## Searching films that contain indium for a chosen electron affinity

Using HSE06 in VASP, we calculate the electron affinity of 14 films that contain indium one at a time until one reaches 4.25 eV, within 0.06 eV. All structures here are relaxed beforehand with LDA. Earlier calculations give the band gap of each candidate:

| candidate | crystal structure | film | band gap (eV) |
|---|---|---|---|
| In3As2P(010) | Imm2 | 19.0 Å | 1.398 |
| ScIn3Te2S2(100) | – | 8 Å, S at the surface | 1.286 |
| InCuTe2(110) | I-42d | 4.3 Å | 1.753 |
| ScInCu2O4(010) | C2/m | 8.1 Å | 1.944 |
| ScIn3Te4(100) | – | 8 Å, Te at the surface | 0.943 |
| ScIn3Te2Se2(100) | – | 8 Å, Se at the surface | 1.217 |
| AlInAsP(11-20) | R3m | 4.1 Å | 2.553 |
| GaInAsP(11-20) | R3m | 6.1 Å | 0.882 |
| InAlN2(110) | I-42d | 9.9 Å | 2.232 |
| GaInSb2(100) | Pmn2_1 | 8.8 Å | 1.550 |
| In3SbAsP(100) | Imm2 | 6.5 Å | 0.581 |
| InN(10-10) | wurtzite | 6.1 Å | 1.360 |
| Sc2InN3(11-20) | P3m1 | 3.4 Å | 2.349 |
| ScInN2(110) | P4/mmm | 11.3 Å | 1.028 |

Earlier results on films that contain indium point to a trend: where the band gap is larger, the electron affinity is mostly smaller. This trend guides the choice.

Our first choice, ScIn3Te2S2(100), yields 4.61 eV. The value is too high. Next comes GaInSb2(100), whose band gap of 1.550 eV is larger, and it gives 3.58 eV. The last two results, on a straight line, place the target at a band gap near 1.378 eV. InN(10-10) lies closest with 1.360 eV and gives 4.25 eV. With this crystal the search is complete after three runs, since it is the one we are looking for.